Search among crystals of three elements for a specified band gap

Which of 10 crystals of three elements has a band gap of 0.96 eV within 0.10 eV? To answer this, candidates were calculated one after another using r2SCAN+rVV10 as implemented in the unnamed plane-wave code.

The following table gives the known mean atomic mass for every candidate.

```
candidate  structure  mean atomic mass (u)
BaTiO3          P4mm                  46.6
ZnCdO2          P3m1                  52.4
RuTeSe        Pmn2_1                 102.5
NbPdSi         P-62m                  75.8
MoSeS           P3m1                  69.0
ZnGeO3          Pnma                  37.2
MgHfO3           R3c                  50.2
ZrSeS           C2/m                  67.4
Y2Ge2Te5       P-3m1                 106.8
BePbS2        I4/mcm                  70.1
```

The choice of the next candidate draws on earlier results for crystals of three elements, in which a higher mean atomic mass was mostly accompanied by a smaller band gap.

1. The first calculation, for MgHfO3, yields a band gap of 5.88 eV.
2. This is too high, so a crystal with a higher mean atomic mass was chosen next: Y2Ge2Te5, with a mean atomic mass of 106.8 u. It gives 1.03 eV.

Its value matches the target of 0.96 eV within the tolerance, so this is the crystal being looked for.